Search for a specified density among crystals that contain antimony

This memo describes a search among 17 crystals that contain antimony for one with a density of 4.07 g/cm³, within 0.20 g/cm³. Candidates are calculated one by one with SCAN in VASP. For all candidates, the mean atomic mass is available in advance, as given in the following table.

```
candidate           structure  mean atomic mass (u)
Al4Sb3As                 Amm2                    69
CsMnSb                 P4/nmm                   103
Sr6BiSbN2               Fm-3m                    88
GaSb                 wurtzite                    96
YPtSb            half-Heusler                   135
Ga3SbAs2                 P3m1                    80
GaInSbAs                 Pmm2                    95
PbSbO3       cubic perovskite                    75
Sc2Hf4FeSb2              Amm2                   123
RuSb2                    Pnnm                   115
ScSb                rock salt                    83
Sr4Sb2O                I4/mmm                    87
AlInSbAs                  R3m                    85
GaAlSb2                  P3m1                    85
AlGaIn2Sb4              P-4m2                   102
AlSbP2                    R3m                    53
Au6SbAsO8                 P23                    94
```

Earlier results for crystals that contain antimony show that those with a higher mean atomic mass mostly have a higher density. This guides the choice of the next candidate.

The first candidate is CsMnSb, whose density comes out as 5.06 g/cm³. The result lies above the target, so Au6SbAsO8 is taken next because of its lower mean atomic mass of 94 u. It gives 10.80 g/cm³. Against the expected tendency, Au6SbAsO8 gives a result further from the target. The mean atomic mass evidently does not determine the outcome on its own, and the search proceeds. Since the result exceeds the target, the next candidate should have a lower mean atomic mass. This is AlSbP2 (53 u), which gives 3.33 g/cm³. Since the result falls short of the target, the next candidate should have a higher mean atomic mass. This is Al4Sb3As (69 u), which gives 4.11 g/cm³. This is the crystal that was sought, and the search ends.